The aim is to find which of 13 crystals with the zinc-blende structure has a longitudinal speed of sound of 4.21 km/s, within 0.30 km/s. The longitudinal speed of sound is calculated with PET-OMat-S+D3(BJ) in UPET, one candidate at a time. The following table summarizes the volume per atom of the candidates, as obtained in earlier calculations.

| candidate | volume per atom (Å³) |
|---|---|
| ZnS | 19.46 |
| BN | 5.85 |
| GaSb | 28.79 |
| AlN | 10.44 |
| BP | 11.40 |
| GaN | 11.51 |
| HgTe | 35.18 |
| ZnSe | 22.68 |
| MgS | 22.25 |
| CdTe | 34.73 |
| InP | 25.57 |
| GaP | 20.18 |
| CsF | 35.77 |

Earlier results for crystals with the zinc-blende structure indicate that the volume per atom and the longitudinal speed of sound mostly move in opposite directions. Candidates with a larger volume per atom are therefore expected to have a lower longitudinal speed of sound.

For the first candidate, CdTe, the calculated longitudinal speed of sound is 2.96 km/s. This is too low, so the next candidate should have a smaller volume per atom: GaSb, with 28.79 Å³. It gives 4.03 km/s. This is close enough to the target of 4.21 km/s, and the search among the crystals ends here.